### Finding a crystal with the wanted change in volume per atom among bismuth-doped crystals

Which of 10 bismuth-doped crystals has a change in volume per atom of 1.63 %, within 0.30 %? We calculate the change in volume per atom one candidate at a time with r2SCAN in VASP.

The following table gives the distance to the site's neighbours of the candidates, taken from earlier calculations.

\begin{tabular}{lrrr}
\hline
candidate & crystal structure & defect & mean distance to neighbours (Å) \\
\hline
Ba2HfTiO6 & Fm-3m & Bi-doped, cell of 40 atoms & 2.15 \\
WSi2 & I4/mmm & Bi-doped, cell of 48 atoms & 2.74 \\
Ge2TeSe & R3m & Bi-doped, cell of 28 atoms & 2.99 \\
Rb2MnF4 & I4/mmm & Bi-doped, cell of 28 atoms & 2.38 \\
PbTe & rock salt & Bi-doped, cell of 32 atoms & 3.22 \\
VO2 & Pnma & Bi-doped, cell of 24 atoms & 2.34 \\
Mg2Si & antifluorite & Bi-doped, cell of 48 atoms & 2.94 \\
Ni3Si & Cu3Au type & Bi-doped, cell of 32 atoms & 2.59 \\
KSnAs & P6\_3mc & Bi-doped, cell of 24 atoms & 2.80 \\
Hf2CN & P-3m1 & Bi-doped, cell of 36 atoms & 2.47 \\
\hline
\end{tabular}

We choose candidates using a trend from earlier results for bismuth-doped crystals: where the distance to the site's neighbours is larger, the change in volume per atom is mostly smaller.

1. We begin with Bi-doped VO2 and obtain a change in volume per atom of 11.11 %.
2. Too high, so we pick Bi-doped PbTe, with a larger distance to the site's neighbours of 3.22 Å, and get -0.24 %.
3. From the last two points, a straight line gave about 3.08 Å for the distance to the site's neighbours at the target. Bi-doped Ge2TeSe, with 2.99 Å, was nearest among those left and gave 0.87 %.
4. A straight line through the last two results puts the target at a distance to the site's neighbours of about 2.83 Å. Of the crystals left, Bi-doped KSnAs comes nearest, with 2.80 Å. It gives 1.77 %.

The search therefore ends with this crystal as the one we are looking for.